Calculations with PET-OMat-S in UPET 0.3.1 were used to find which of 10 crystals that contain hafnium has a bulk modulus of 104.3 GPa, within 7.0 GPa. We calculated one candidate at a time.

The following table reports, for each candidate, the volume per atom obtained in earlier calculations.

```
candidate           volume per atom (Å³)
ZrHfSi4 (F222)                     16.52
ZrHfCu2 (Pmma)                     17.26
HfTa2Mo3C6 (Pm)                    11.03
Zr2Hf4TiIrSi8 (Pm)                 16.61
BaHfPCl (R3m)                      25.43
HfRu2N3 (P-3m1)                    10.30
Hf2TiNb2N5 (R3m)                   11.05
HfNb2WO8 (C2/m)                    12.57
Zr3HfN4 (Cmmm)                     12.02
HfVMoC2 (R3m)                      12.10
```

The search is guided by a trend seen in earlier results for crystals that contain hafnium. In these, a larger volume per atom is mostly accompanied by a lower bulk modulus. The first candidate was Hf2TiNb2N5, with a bulk modulus of 261.8 GPa. The value was too high. The next candidate, ZrHfCu2, has a larger volume per atom of 17.26 Å³, and it gave 120.3 GPa. Since the value was above the target, we chose a crystal with a larger volume per atom. The choice was BaHfPCl, at 25.43 Å³, which gave 40.9 GPa. After three runs, no candidate met the search criterion. The values obtained, together with the selection rule, place the volume per atom of the sought crystal between 17.26 Å³ and 25.43 Å³. No remaining untested crystal has a volume per atom in that range. The nearest value, 120.3 GPa, was obtained for ZrHfCu2.